At which strain along [110] under uniaxial stress does the minimum direct gap of TaNbB2O8 (I-4m2) come to 3.072 eV, within 0.006 eV? Calculations with PBEsol in Quantum ESPRESSO are used to answer this. The crystal structures had been relaxed with LDA before these calculations. Only the settings -1, 0, +1 and +2 % were available for the runs.

At 0 %, the first run yields 3.168 eV. Since the value is above the target and a single run gives no direction, a second run follows at +2 %, giving 3.069 eV. That result lies close enough to 3.072 eV, so no further run is needed. Between the runs, an interpolation places the setting for exactly 3.072 eV near +1.94 %.